# Strain along [100] under uniaxial stress needed for a chosen volume per atom in MnCu2SnS4 (I-42m)

Goal: find the strain along [100] under uniaxial stress that gives MnCu2SnS4 (I-42m) a volume per atom of 20.679 Å³, to within 0.005 Å³. Each run is a PBE calculation in Quantum ESPRESSO. We can only run the calculations at -1.5, -0.75, 0, +0.75 and +1.5 %.

The first run, at 0 %, gives 20.716 Å³. The current value is too high, and stretching a crystal usually gives it more volume. We therefore try -1.5 % and get 20.676 Å³. The result meets the tolerance. We stop here.